**Locating the biaxial strain in the (001) plane at which TaC (rock salt) attains a given density**

A series of PBE calculations in CP2K was undertaken to establish the biaxial strain in the (001) plane at which the density of TaC (rock salt) lies within 0.030 g/cm³ of 14.628 g/cm³. Calculations can be carried out only at the following settings: -2.4, -1.6, -0.8 and 0 %.

The initial run was made at 0 % and produced 14.453 g/cm³. It is established that stretching a crystal usually lowers its density. Given that the value so far is too low, the next setting to examine is -1.6 %, and its result is 14.825 g/cm³. On a straight-line estimate through the last two results, the target lies at about -0.75 %. The next run was therefore made at -0.8 %, the nearest possible setting, and gave 14.632 g/cm³. The result is within the tolerance, so no further runs are required.